## Selecting from crystals that contain cobalt by their entropies at 298 K

The aim of this search is to find which of 8 crystals that contain cobalt has an entropy at 298 K of 16.43 J/(K·mol of atoms), within 0.60 J/(K·mol of atoms). The entropy at 298 K is calculated with PET-OMAD-S in UPET for one candidate at a time. The volume per atom of each candidate, known from earlier calculations, is listed in the table below.

```
candidate              volume per atom (Å³)
AlGaCo2 (Heusler)                      11.3
ZrCoAs (half-Heusler)                  16.1
CoSb (NiAs type)                       16.3
Al2CoOs (P4/mmm)                       12.5
ZrCo2Si2 (I4/mmm)                      13.1
NbCoSb (half-Heusler)                  17.1
CoPdO2 (R-3m)                          10.1
CoAgO2 (P6_3/mmc)                      10.7
```

For crystals that contain cobalt, it is known from earlier results that the volume per atom and the entropy at 298 K mostly rise together: those with a larger volume per atom tend to have a higher entropy at 298 K. This served as a guide in choosing.

As a starting point, ZrCo2Si2 is calculated, giving an entropy at 298 K of 22.73 J/(K·mol of atoms).

With the result too high, CoPdO2 is chosen next for its smaller volume per atom of 10.1 Å³. It gives 16.22 J/(K·mol of atoms).

This crystal is therefore the one that was sought, found after two runs.